The task is to find the biaxial strain in the (001) plane at which Ba2ZrTiO6 (P4mm) has a minimum direct gap of 2.550 eV. A deviation of 0.010 eV is allowed. Each run is a calculation with PBEsol, done in VASP. Calculations are available only at -3, -1.5, 0, +1.5 and +3 %.

Start with 0 %. The calculation returns 2.430 eV. This is too low. One run does not show which way to go. So a second run is made at -1.5 %. It gives 2.487 eV. A linear estimate from the last two runs gives about -3.2 %. The nearest available setting is -3 %. There we get 2.550 eV. The run at -3 % gives 2.550 eV, within the tolerance. The answer is -3 %, found after three runs.